Goal: a volume per atom of 22.85 Å³ (tolerance 0.05 Å³) for Si3GeSn (R3m), by adjusting the biaxial strain in the (0001) plane. Method: PBEsol in VASP. My runs are restricted to a fixed set of settings, namely -1, 0, +1 and +2 %.

At 0 %, the first result was 23.18 Å³.

The value so far is too high. Since stretching a crystal usually gives it more volume, I moved to -1 %, which gave 22.82 Å³. The result lies within the tolerance of the target, so no further runs are needed.